We look for the biaxial strain in the (010) plane at which Si5GeN8 (Pm) has a band gap of 6.295 eV, within 0.050 eV. All runs use GLLB-SC in GPAW. The crystal structures were relaxed beforehand with PBEsol. Only the settings -1.5, 0, +1.5 and +3 % are available for runs.

At +1.5 %, the first run gives 6.025 eV. The value is too low. With one run the direction is unknown, so we try 0 %, which gives 6.316 eV. This is within tolerance of the target, so the search ends.